Calculations with PW91 in VASP were used to find the biaxial strain in the (110) plane that brings the density of W (bcc) to 18.68 g/cm³ within 0.02 g/cm³. Within this data set, the setting takes the values 0, +0.75, +1.5 and +2.25 % only.

Starting at 0 %, the calculation gives 19.00 g/cm³.

It is known that stretching a crystal usually lowers its density. As the value so far is too high, the next run used +1.5 % and yielded 18.69 g/cm³. The deviation from the target of 18.68 g/cm³ is within the tolerance, and the search ends after two runs.